Target: elastic constant C12 equal to 195.8 GPa within 3.0 GPa, among 10 crystals of two elements. Method revPBE, code unnamed, one candidate per run.

Known mean nearest-neighbour distances from earlier calculations, per candidate:

```
candidate   structure  mean nearest-neighbour distance (Å)
ScIr3      Cu3Au type                                 2.80
ZrIr3      Cu3Au type                                 2.82
InN         rock salt                                 2.37
NbN         rock salt                                 2.22
NiSi2        fluorite                                 2.37
CrN         rock salt                                 2.09
TaN         rock salt                                 2.22
HfIr3      Cu3Au type                                 2.82
TiN         rock salt                                 2.13
FeIr3      Cu3Au type                                 2.72
```

Earlier results for crystals of two elements show that those with a larger mean nearest-neighbour distance mostly have a higher elastic constant C12. That guides the choice here. The first run, for ScIr3, gives 192.4 GPa. Since the value is too low, a larger mean nearest-neighbour distance is needed. ZrIr3, with 2.82 Å, gives 194.4 GPa. This crystal meets the target within the tolerance. Total: two runs.